The question taken up next concerns In2SbP (P-4m2): which shear strain between [100] and [001] gives it a mean nearest-neighbour distance of 2.6773 Å, to within 0.0005 Å? It is settled by calculations with PET-OMat-S in UPET. Calculations are available at 0, +1.2, +2.4 and +3.6 % and at no other settings.

At 0 %, the starting point, the result is 2.6845 Å.

Too high a value from the first run, made at the end of the available range, leaves only one direction open. The next run therefore uses +2.4 % and gives 2.6774 Å. Since this falls within the tolerance, the search is complete.